The lattice parameter a of MnFe2Si (Heusler) as a function of share of Si replaced by Ge

We want to find the share of Si replaced by Ge at which the lattice parameter a of MnFe2Si (Heusler) comes to 5.6818 Å, to within 0.0050 Å, and use PET-OMat-S calculations in UPET 0.3.1 for this purpose. It is worth keeping in mind that the runs are limited to a fixed set of settings, namely 0, 33.3, 66.7 and 100 %.

The first run, at 33.3 %, gives 5.6152 Å. We are below the target, and with only one run the way forward is not clear. At 100 % the value is 5.6803 Å. With this value inside the tolerance, the search is complete after two runs.